The question is at which share of Li replaced by Na the band gap of LiCl (rock salt) reaches 9.054 eV, within 0.050 eV. I answered it with G0W0@PBE calculations in VASP. The crystal structures were relaxed beforehand with PBEsol, not with the method used for these values. For this one, runs can be done at 0, 50, 75 and 100 % and nowhere in between.

A first calculation at 100 % comes out at 8.040 eV. Since the opening run sat at an extreme of the available settings and fell short, there is only one direction left to go. The next choice is therefore 75 %, which gives 8.143 eV. The last step helped but fell short, so the next run goes further, to 0 %. The result is 9.038 eV. That meets the target within the tolerance, and the search ends here.